Matching a required electron affinity within a set of films that contain selenium

The task is to find which of 10 films that contain selenium has an electron affinity of 4.047 eV, within 0.040 eV. The electron affinity is calculated with HSE06@PBE in GPAW, one candidate at a time. The structures used here are not relaxed with the present method but had been relaxed earlier with r2SCAN.

The table below lists the band gap of each candidate, as known from earlier calculations.

| candidate | crystal structure | film | band gap (eV) |
|---|---|---|---|
| Bi2SeO2(101) | I4/mmm | 11.1 Å | 2.1 |
| Cd2SeS(10-10) | P6_3mc | 11.0 Å | 1.6 |
| BaSe2(010) | C2/c | 12.0 Å | 1.6 |
| ZrSeO(100) | P4/nmm | 7.3 Å | 2.2 |
| CdPbSeS(10-10) | P6_3mc | 3.6 Å | 2.1 |
| SrMgSe2(110) | P4/mmm | 8.9 Å | 1.8 |
| Sn3TeSe2(11-20) | P-3m1 | 8.7 Å | 1.1 |
| Zn3SeS2(010) | Imm2 | 11.6 Å | 3.0 |
| GeSnTeSe(11-20) | R3m | 6.3 Å | 1.0 |
| Sn2TeSe(11-20) | R-3m | 8.7 Å | 1.1 |

In earlier results for films that contain selenium, the crystals whose band gap is larger mostly have an electron affinity that is smaller. This trend guides the choice.

We begin with BaSe2(010) and obtain 3.040 eV. Since the value is too low, the next candidate is GeSnTeSe(11-20), with a smaller band gap of 1.0 eV. Its result is 4.048 eV. This crystal satisfies the search, which ends here after two runs.